### Selecting a crystal with a set Debye temperature from crystals that contain potassium

Which of 11 crystals that contain potassium has a Debye temperature of 161 K, within 10 K? Candidates are calculated one at a time with PET-OMat-S in UPET 0.3.1. The following mean nearest-neighbour distances come from earlier calculations on the candidates.

<table>
<tr><th>candidate</th><th>structure</th><th>mean nearest-neighbour distance (Å)</th></tr>
<tr><td>KCuH3</td><td>cubic perovskite</td><td>2.02</td></tr>
<tr><td>K2NiAs2</td><td>Cmcm</td><td>2.77</td></tr>
<tr><td>K2SiF6</td><td>Fm-3m</td><td>1.99</td></tr>
<tr><td>K2WSnO6</td><td>Fm-3m</td><td>2.15</td></tr>
<tr><td>KNiO2</td><td>I-42d</td><td>2.08</td></tr>
<tr><td>K3NbSe4</td><td>R3c</td><td>2.78</td></tr>
<tr><td>K4SeS</td><td>R-3m</td><td>3.26</td></tr>
<tr><td>K4As3</td><td>Cmcm</td><td>3.03</td></tr>
<tr><td>K2PtF4</td><td>Fmmm</td><td>2.27</td></tr>
<tr><td>K4BeAsP</td><td>R3m</td><td>2.79</td></tr>
<tr><td>KLi2Sb</td><td>Heusler</td><td>3.12</td></tr>
</table>

Earlier results for crystals that contain potassium indicate that those with a larger mean nearest-neighbour distance mostly have a lower Debye temperature, and the search uses this. The first candidate is K2SiF6, with a Debye temperature of 243 K. Next, with a larger mean nearest-neighbour distance: K2PtF4 (2.27 Å), giving 167 K. This crystal is the match, found after two runs.